We look for the share of P replaced by Sb that brings the lattice parameter a of BP (zinc blende) to 4.56 Å within 0.04 Å, using PBE in VASP 6.6.1. Runs are possible at 0, 25, 50, 75 and 100 %, and at no other setting.

The search begins at 75 %, which gives 5.09 Å. That is too high, and one run does not show which way to go, so we try 50 %. It gives 4.91 Å. A straight line through the last two runs reaches the target at about 1 %. The nearest available setting, 0 %, gives 4.55 Å. This matches the target 4.56 Å within the tolerance, so no further run is needed. The search uses three runs.